Among 12 crystals of space group Cm, we search for one with a formation energy of -2.94 eV/atom, within 0.10 eV/atom, calculating each candidate in turn with SevenNet-0+D3(BJ) in SevenNet.

From earlier calculations, the mean nearest-neighbour distance of each candidate is known. The values are as follows.

| candidate | mean nearest-neighbour distance (Å) |
|---|---|
| Al2Ga2Sb3As | 2.5634 |
| MgZnCdO3 | 2.0195 |
| Sc2SiGeO7 | 1.7565 |
| MgCdHgO3 | 2.0788 |
| Cd5PbSe3S3 | 2.5897 |
| AlGa2Tl3TeSe5 | 2.5214 |
| LaYSc3BiO9 | 2.1451 |
| AlGaSe3 | 2.4433 |
| Ga3Tl3TeSe5 | 2.5291 |
| Al2InAs2P | 2.4245 |
| HfSnO4 | 1.9962 |
| Y3Ga2In3N8 | 2.2409 |

In earlier results for crystals of space group Cm, candidates whose mean nearest-neighbour distance is larger mostly have a formation energy that is higher. This guides which one the search tries. The search starts with Ga3Tl3TeSe5. Its formation energy is -0.35 eV/atom. That is too high, so we pick a crystal with a smaller mean nearest-neighbour distance: HfSnO4, with 1.9962 Å. It gives -2.62 eV/atom. Since the value lies above the target, we choose Sc2SiGeO7 for its smaller mean nearest-neighbour distance, 1.7565 Å. Its result is -2.95 eV/atom. With that, the search finds its crystal and ends.